**Finding the biaxial strain in the (110) plane at which KTaO3 (cubic perovskite) reaches a target volume per atom**

I looked for the biaxial strain in the (110) plane that brings the volume per atom of KTaO3 (cubic perovskite) to 13.467 Å³, within 0.040 Å³, using MACE-MPA-0 in MACE and trying one setting after another. I should add that I can only run the calculations at -2, -1, 0, +1 and +2 % and at nothing in between.

My starting point was 0 %, and the result there was 13.095 Å³.

Since the value was too low and stretching a crystal usually gives it more volume, the sensible next step was +2 %. It gave 13.450 Å³. Since this lies within the tolerance, the search was complete after two runs.